The question here was which of the 13 crystals with the half-Heusler structure that contain tin reaches a Debye temperature of 280 K to within 8 K. I used PET-OMat-S in UPET 0.3.1 and calculated the candidates one after the other. The table below lists the mean nearest-neighbour distance of each candidate, taken from earlier calculations.

| candidate | mean nearest-neighbour distance (Å) |
|---|---|
| InCuSn | 2.78 |
| BaSrSn | 3.57 |
| VCoSn | 2.51 |
| HfNiSn | 2.64 |
| ThPtSn | 2.95 |
| ScAuSn | 2.82 |
| TaCoSn | 2.58 |
| YPtSn | 2.88 |
| MgZnSn | 2.80 |
| MgAuSn | 2.82 |
| TaIrSn | 2.70 |
| MgCuSn | 2.70 |
| InAuSn | 2.92 |

Earlier results for crystals with the half-Heusler structure that contain tin show that those with a larger mean nearest-neighbour distance mostly have a lower Debye temperature. I used this to guide my choice.

The search started with InCuSn, whose Debye temperature turned out to be 190 K. Because the result was too low, I looked for a smaller mean nearest-neighbour distance and chose TaCoSn at 2.58 Å. I got 338 K. Using the last two results for a linear estimate, I expected the target at a mean nearest-neighbour distance of about 2.66 Å. Among the remaining crystals, HfNiSn with 2.64 Å was the nearest, and its result was 340 K. The result of HfNiSn went against the trend I had assumed, which means the mean nearest-neighbour distance does not explain everything. I continued with the remaining candidates. Since the result was above the target, I moved to a larger mean nearest-neighbour distance and tried TaIrSn (2.70 Å), which gave 277 K. So this is the crystal I was searching for, and I stopped at this point.